### Dependence of the band gap of Ba2TaBiO6 (C2/m) on strain along [100] under uniaxial stress

This section determines the strain along [100] under uniaxial stress required for Ba2TaBiO6 (C2/m) to reach a band gap of 2.616 eV within 0.004 eV. All runs were performed in CP2K at the rev-vdW-DF2 level. Calculations are available only at -1, 0, +1 and +2 %.

At -1 %, the first calculation yielded 2.571 eV. The first run was made at the extreme end of the available settings, and its result was too low. Only settings on one side therefore remain, and +1 % was taken next. It gave 2.651 eV.

A linear estimate from the last two results places the target near +0.1 %. The closest available setting is 0 %, which gave 2.615 eV. The required value of 2.616 eV is reproduced within the tolerance. No further settings were tried.